## WTeS (single layer): steering its band gap with the biaxial strain in its plane

Calculations with PBE0@PBE in GPAW are used to find the biaxial strain in its plane at which the band gap of WTeS (single layer) comes to 2.28 eV, within 0.02 eV. The atomic positions and cell shapes were taken from PBE relaxations done beforehand. The available runs cover -1, -0.5, 0, +0.5 and +1 % and nothing in between.

Starting from 0 %, the calculation gives 2.41 eV. That is too high, and a single run does not show which way to go, so a second run follows at +1 %. It gives 2.16 eV. A linear estimate based on the last two runs lands at about +0.52 %, so the next run uses +0.5 %, the nearest available setting. It gives 2.28 eV. The value meets the target of 2.28 eV within the tolerance. The search is complete after three runs.